Calculations with G0W0@LDA in ABINIT 10.8.3 were used to find the strain along [001] under uniaxial stress at which NaBr (rock salt) has a minimum direct gap of 6.523 eV, within 0.004 eV. All structures were first relaxed with r2SCAN, a method other than the one used here. Only the settings -2, -1, 0, +1 and +2 % can be computed.

The first run, at −1 %, gave 6.560 eV. The value was too high, but one run cannot show the direction. We therefore ran a second calculation at −2 % and obtained 6.579 eV. A straight line through the last two runs reaches the target at about +0.9 %. The nearest available setting is +1 %, which gave 6.522 eV. This meets the tolerance. In total, the search required three runs.